Using PET-OMAD-S in UPET 0.3.1, I searched for the strain along [001] under uniaxial stress at which TiSi (Cmmm) has a transverse strain of -0.662 %, with a tolerance of 0.070 %. The calculations were limited to the settings -2, -1, +1 and +2 %. Any answer therefore refers to one of these values rather than to a point in between.

The search began with a run at +1 %, giving -0.354 %.

It is known that a crystal that is stretched in one direction usually shrinks across it. As the result up to this point was too high, this pointed towards +2 %, which gave -0.675 %.

This lies close enough to the target of -0.662 %, and the search was therefore stopped after two runs.